The task is to identify which of 13 crystals that contain cadmium reaches a band gap of 2.118 eV within 0.100 eV. Calculations with PBEsol in GPAW treat one candidate at a time.

For each candidate, the formation energy is known from earlier calculations and is given below.

| candidate | structure | formation energy (eV/atom) |
|---|---|---|
| Li2CdGe2Sn | R3m | -0.2006 |
| Y3AlCdS7 | P6_3 | -1.6615 |
| Mg4ZnCdO6 | P2/m | -2.2096 |
| CdSiPb | P6_3/mmc | 0.3781 |
| Sc2CdSnO6 | P-6m2 | -2.2768 |
| Cd2RhW | Heusler | 0.6734 |
| Mg2ZnCd3O6 | Cm | -1.6313 |
| Zn3CdTe4 | Pm | -0.3822 |
| MgZn4CdTe6 | C2 | -0.4592 |
| Zn3CdTe3Se | R3m | -0.4346 |
| Cd2Ag2AsPO8 | Amm2 | -1.2432 |
| Nb2Cd3Sb4 | P-43m | 0.2861 |
| CaCdMo2O8 | I-4 | -2.1759 |

For crystals that contain cadmium, earlier results indicate that the formation energy and the band gap mostly move in opposite directions: a higher formation energy tends to accompany a smaller value of band gap. The choice of candidates follows this.

The calculation for Mg4ZnCdO6, taken first, yields 2.424 eV.

To bring the value down, the next candidate is Y3AlCdS7, with a higher formation energy of -1.6615 eV/atom. Its result is 2.126 eV.

This crystal fulfils the condition, which concludes the search.